# Searching among crystals of three elements for a particular elastic constant C33

I had 11 crystals of three elements and wanted one with an elastic constant C33 of 131.29 GPa, give or take 10.00 GPa. Using MACE-MPA-0 in MACE, I calculated the elastic constant C33 for one candidate after another.

Earlier calculations already give the volume per atom of each candidate, and I have collected them in the table below.

```
candidate	volume per atom (Å³)
ZnAu2O4 (I4_1/amd)	14.7
TlAuP2 (R3m)	24.6
MgPb6Se7 (R-3m)	28.8
VCrO3 (R32)	10.5
Bi2TeO2 (I4/mmm)	20.6
SrNb3C6 (R3m)	12.7
TiTa3Co8 (P-4m2)	12.7
HfMoGe (I4mm)	17.5
Hf2Mo3N5 (I4/mmm)	11.1
ZrSiS (P4/nmm)	16.8
EuGdO2 (R3m)	20.3
```

Among crystals of three elements, earlier results suggest that a larger volume per atom mostly goes with a lower elastic constant C33. That gave me a way to choose.

1. I started with ZrSiS, which gives 254.23 GPa.
2. The value is too high, so the next candidate has a larger volume per atom: EuGdO2, at 20.3 Å³, giving 134.96 GPa.

So this is the crystal the search was meant to find.